I ask at which pressure the c-axis thermal expansion coefficient at 300 K of ZrO2 (P4_2/nmc) reaches 7.1 ×10⁻⁶/K, within 0.3 ×10⁻⁶/K, and answer this with PBEsol calculations in VASP 6.6.1. Only the settings 0, 5, 10, 15 and 20 GPa could be computed, so the answer has to be chosen from among them.

At 0 GPa, the first calculation yields 13.0 ×10⁻⁶/K.

I began at an extreme of the setting range and obtained a value above the target. That left settings on one side only, and I continued with 5 GPa, which yielded 10.3 ×10⁻⁶/K.

A linear estimate from the last two points gives about 10.9 GPa. I therefore run at 10 GPa, the nearest available setting, and get 8.5 ×10⁻⁶/K.

A straight line through the last two runs reaches the target at about 13.9 GPa. The nearest available setting is 15 GPa, which gives 7.2 ×10⁻⁶/K.

This matches the target of 7.1 ×10⁻⁶/K within the tolerance, so I stopped the search after four runs.